### The mean nearest-neighbour distance of BAs (zinc blende) as a function of the strain along [001] under uniaxial stress

At which strain along [001] under uniaxial stress does the mean nearest-neighbour distance of BAs (zinc blende) come to 2.075 Å, within 0.001 Å? This question is answered here with PBEsol calculations in Quantum ESPRESSO. Only the settings 0, +0.8, +1.6 and +2.4 % were available for the runs.

The first run, at 0 %, gives 2.065 Å. It is known that stretching a crystal usually moves its atoms apart. As the current value was too low, this pointed towards +1.6 %, and that run returned 2.072 Å. A linear estimate from the last two runs puts the target near +2.29 %, so I chose the nearest available setting, +2.4 %, where the result is 2.075 Å. As this falls within the allowed deviation from 2.075 Å, the search stopped here, having taken three runs in total.

The table below lists all of the runs described above, in the order in which they were carried out.

```
strain (%)  mean nearest-neighbour distance (Å)
0                                         2.065
1.6                                       2.072
2.4                                       2.075
```